Selection of point defects in crystals that contain tantalum by change in volume per atom

For 11 point defects in crystals that contain tantalum, the change in volume per atom is calculated successively with PBE+D3(BJ) in VASP 6.6.1 until one is found with a value of −0.79 %, within 0.09 %.

Previous calculations have established the distance to the site's neighbours of each candidate, and these values are summarized in the table.

| candidate | crystal structure | defect | mean distance to neighbours (Å) |
|---|---|---|---|
| TaNbS4 | P-6m2 | As-doped, cell of 24 atoms | 2.6061 |
| Ta2CuS4 | P3m1 | Se-doped, cell of 28 atoms | 2.5845 |
| TaW3SeS7 | P3m1 | 14.3% P | 2.5209 |
| TaSe2 | CdI2 type | 12.5% P, −2.25% biaxial strain in the (0001) plane | 2.4589 |
| TaMoTe2Se2 | Cm | P-doped, cell of 24 atoms | 2.4241 |
| TaAsCl | P-6m2 | S-doped, cell of 24 atoms | 2.4358 |
| TaNbSe2S2 | P-6m2 | Sb-doped, cell of 24 atoms | 2.6441 |
| TaWSe4 | P-6m2 | As-doped, cell of 24 atoms | 2.5505 |
| TaWSe2S2 | P-6m2 | 11.1% Bi | 2.7868 |
| Ta2Mo2TeS7 | Cm | 14.3% As | 2.6707 |
| Ta2CS2 | R-3m | P-doped, cell of 35 atoms | 2.5127 |

The choice of candidates rests on earlier findings for point defects in crystals that contain tantalum, according to which their distances to the site's neighbours and changes in volume per atom mostly increase together.

The initial candidate, Sb-doped TaNbSe2S2, gives a value of 3.33 %.

The value lies above the target. The next candidate is therefore P-doped TaMoTe2Se2, with a smaller distance to the site's neighbours of 2.4241 Å, and its calculation yields −0.84 %.

This crystal thus satisfies the condition of the search, which ends here.